Which of these 9 crystals that contain iron has a density of 8.6 g/cm³, within 0.1 g/cm³? I answered this with MACE-MPA-0 calculations in MACE, one candidate after another.

Below are the candidates with their known mean atomic mass.

```json
[
  {"candidate": "GaFe5 (Cmmm)", "mean atomic mass (u)": 58.16},
  {"candidate": "FeNi2Mo (Pmmm)", "mean atomic mass (u)": 67.30},
  {"candidate": "Fe2Pb (P6_3/mmc)", "mean atomic mass (u)": 106.30},
  {"candidate": "FeNiB2 (P2_1/c)", "mean atomic mass (u)": 34.04},
  {"candidate": "LiFeAs2O7 (C2)", "mean atomic mass (u)": 29.51},
  {"candidate": "MnFe2Co2NiPdPt (R3m)", "mean atomic mass (u)": 80.59},
  {"candidate": "ZnFe3C (Pm-3m)", "mean atomic mass (u)": 48.99},
  {"candidate": "Fe4Co3Pd (Cmmm)", "mean atomic mass (u)": 63.32},
  {"candidate": "VFe2Sn (Ama2)", "mean atomic mass (u)": 70.34}
]
```

Earlier results for crystals that contain iron show that those with a higher mean atomic mass mostly have a higher density. I use this to guide the choice.

I start with MnFe2Co2NiPdPt, which gives 10.3 g/cm³.

Too high, so I move to a lower mean atomic mass and pick GaFe5 (58.16 u). The result is 7.9 g/cm³.

Drawing a straight line through the two most recent results, the target corresponds to a mean atomic mass of roughly 64.70 u. Of the candidates left, Fe4Co3Pd (63.32 u) is nearest, and its result is 8.6 g/cm³.

So this is the one, found after three runs.